The question here is which biaxial strain in the (001) plane brings the volume per atom of NbWSe2S2 (Pm) to 19.63 Å³, within 0.04 Å³. I ran rev-vdW-DF2 in VASP to find it. The available runs cover -0.8, 0, +0.8 and +1.6 % and nothing in between.

I start at 0 % and get 19.91 Å³.
At this point the value was too high, and it is known that stretching a crystal usually gives it more volume. Following that, I tried −0.8 %, which gave 19.66 Å³.
This lies close enough to the target of 19.63 Å³, and I stopped after two runs.